To find where the volume per atom of Ga3AlAs4 (P3m1) comes to 23.010 Å³, within 0.020 Å³, we vary the strain along [0001] under uniaxial stress and calculate each setting with PBEsol in GPAW 26.7.0. Only the settings -1.5, -0.75, 0, +0.75 and +1.5 % are available for calculation.

A first calculation at +0.75 % yields 23.110 Å³. The current value is too high. It is known that stretching a crystal usually gives it more volume, so the search shifts to −0.75 % and finds 22.893 Å³.

Fitting a straight line to the last two runs, we expect the target at about +0.06 %. The run at 0 %, the nearest setting, returns 23.000 Å³. This one is within the tolerance, and the search finishes.